## Finding the share of Co replaced by Mn that gives Fe4Co3Pt (P4/mmm) a target density of states near the Fermi level

Target: a density of states near the Fermi level of 1.30 states/eV per atom ± 0.02 states/eV per atom for Fe4Co3Pt (P4/mmm). The setting varied is share of Co replaced by Mn, and each run is a PBE calculation in FLEUR. The available settings are limited to 0, 33.3, 66.7 and 100 %.

Run 1 is at 33.3 % and gives 0.96 states/eV per atom. The value is below the target. With only one point the direction is unclear, so 66.7 % is tried next, giving 1.14 states/eV per atom. Drawing a straight line through the last two results puts the target near 96 %. At 100 %, the nearest setting available, the value is 1.31 states/eV per atom. As this is close enough to the target of 1.30 states/eV per atom, no further runs were needed.